## Finding the strain along [11-20] under uniaxial stress at which WMoS4 (P-6m2) reaches a target minimum direct gap

Calculations with revPBE in PySCF determine at which strain along [11-20] under uniaxial stress the minimum direct gap of WMoS4 (P-6m2) reaches 1.67 eV within 0.01 eV. Structural relaxation was carried out beforehand with PBE+D3(BJ). Calculations are available only at -2.4, -1.2, 0, +1.2 and +2.4 %.

The calculation at 0 % comes first and gives 1.55 eV. Too low, but with one run the direction is unknown. A second run at +2.4 % gives 1.46 eV.

A linear estimate from the last two runs puts the target at about -3.2 %. The nearest setting available is -2.4 %, which gives 1.67 eV. The target of 1.67 eV is thus met within tolerance, after three runs.

The table below gives every run in chronological order.

| strain (%) | minimum direct gap (eV) |
|---|---|
| 0 | 1.55 |
| 2.4 | 1.46 |
| -2.4 | 1.67 |